# Ru4Si3Ge (R3): the strain along [0001] under uniaxial stress that gives the wanted volume per atom

Calculations with PBEsol in Quantum ESPRESSO 7.5 are used to find the strain along [0001] under uniaxial stress at which Ru4Si3Ge (R3) has a volume per atom of 13.379 Å³, to within 0.020 Å³. Calculations are available for 0, +1.5, +3 and +4.5 % only.

The search is started at 0 %, which gives 13.182 Å³. The result is too low, and stretching a crystal usually gives it more volume. The next setting is therefore +3 %, for which 13.385 Å³ is obtained. With this, the tolerance is satisfied. In total, two runs were made. Interpolation between the runs places exactly 13.379 Å³ at about +2.91 %.